Objective: find the biaxial strain in the (0001) plane at which the maximum zone-centre phonon frequency without LO shift of ZnS (P6_3mc) reaches 358 cm⁻¹ within 1 cm⁻¹. Each run is a PBEsol calculation in SIESTA. Runs are available only at the following settings: -1.6, -0.8, 0, +0.8 and +1.6 %.

The initial calculation at 0 % yields 345 cm⁻¹. Since the value falls short of the target and a single point gives no slope, a run at +0.8 % follows. Result: 341 cm⁻¹. The value moved away from the target, so the setting is changed to the other side, -1.6 %. Result: 358 cm⁻¹. This is within the tolerance, and the search ends.